In this exercise we ask at which biaxial strain in the (0001) plane the density of Ti2TaW3 (P3m1) reaches 13.57 g/cm³, within 0.02 g/cm³. We answer the question with rVV10 calculations in Quantum ESPRESSO 7.5. Only -0.8, 0, +0.8 and +1.6 % are available as settings for the runs, and any answer must be chosen from among them.

At 0 %, where we start, the calculation gives 13.69 g/cm³. Since the value is too high and stretching a crystal usually lowers its density, there is no need to test settings on the other side. The next run, at +0.8 %, produces 13.57 g/cm³. This lies within the tolerance of the target, so the search ends here.